Task: find the share of Sr replaced by Ba at which Sr5CdO6 (Pmmm) has a lattice parameter c of 11.358 Å ± 0.030 Å, using PBEsol in VASP 6.6.1. The available settings are 0, 40, 60, 80 and 100 %, and no others.

Starting point: 80 %, giving 11.242 Å.

The result is below the target, and the direction to move is not yet known. A run at 40 % gives 10.970 Å.

A linear estimate based on the last two runs gives about 97 %. The closest setting available is 100 %, with 11.348 Å.

That meets the target 11.358 Å within the tolerance. Search complete after three runs.